The target is a transverse speed of sound of 1.849 km/s ± 0.050 km/s. Among 9 crystals that contain antimony, candidates are calculated one by one using PET-OMat-S (UPET).

The following table lists the known mean atomic mass of each candidate.

| candidate | structure | mean atomic mass (u) |
|---|---|---|
| AlHgSbSe | R3m | 107.08 |
| K4Sb3 | Cmcm | 74.52 |
| ScAlSb2O6 | C2/m | 41.15 |
| Sr2CaMgCu4Sb4 | C2/m | 81.74 |
| GaBSbAs | R3m | 69.30 |
| AlGaSbAs | Pm | 73.35 |
| AlGa4Sb5 | Imm2 | 91.47 |
| TiMn2Co4Sb | P4/nmm | 64.40 |
| AlGa2InSb4 | Pmm2 | 96.04 |

Among crystals that contain antimony, previous calculations indicate that those with a higher mean atomic mass mostly have a lower transverse speed of sound, which is used to select the next candidate.

The search starts with GaBSbAs: 2.965 km/s.

This is above the target, so the next candidate has a higher mean atomic mass: AlHgSbSe, with a mean atomic mass of 107.08 u. It gives 1.867 km/s.

This crystal is therefore identified as the one sought, and no further candidates are examined.